Among 17 films with (11-20) faces, I am looking for one with an electron affinity of 2.40 eV, within 0.10 eV. I calculate the electron affinity one candidate at a time with r2SCAN+rVV10 in VASP. Before these calculations, the structures had been relaxed with r2SCAN. Here are the known values of the band gap for the candidates, taken from earlier calculations.

```
candidate          crystal structure    film  band gap (eV)
ZnSiN2(11-20)                   P3m1   9.1 Å           1.37
Al2CO(11-20)                   P-6m2   6.9 Å           2.66
GeSnTeSe(11-20)                  R3m   8.4 Å           0.93
Ca3SeS2(11-20)                 P-6m2   6.0 Å           2.15
Ga2AsN(11-20)                    R3m   7.2 Å           0.78
CsLuS2(11-20)                   R-3m   7.9 Å           2.84
GaAlAs2(11-20)                   R3m   6.0 Å           0.58
Ga2SbAs(11-20)                  P3m1   8.3 Å           1.30
AlGa2As3(11-20)                 P3m1  10.0 Å           1.06
CaZrNi2Sb2(11-20)                R3m   8.7 Å           0.25
MgBeHgS3(11-20)                 P3m1   3.9 Å           2.84
AlInAs2(11-20)                   R3m   8.4 Å           1.53
In2SbP(11-20)                   P3m1   8.9 Å           1.32
CdO(11-20)                  wurtzite   7.3 Å           0.96
CdPbSeS(11-20)                  P3m1   8.1 Å           1.73
GeSnSeS(11-20)                   R3m   8.0 Å           1.06
PdTeSe(11-20)                   P3m1   3.9 Å           0.68
```

To choose the next candidate, I relied on earlier results for films with (11-20) faces: in these, a larger band gap mostly comes with a smaller electron affinity.

1. I started with AlGa2As3(11-20). Its electron affinity comes out as 4.27 eV.
2. The value is above the target. I therefore chose CsLuS2(11-20), with its larger band gap of 2.84 eV, and got 1.59 eV.
3. From a linear estimate over the last two runs, the band gap should be about 2.30 eV. The closest remaining candidate is Ca3SeS2(11-20) at 2.15 eV, which gives 2.41 eV.

With this result, I have found the crystal I was looking for, after three runs.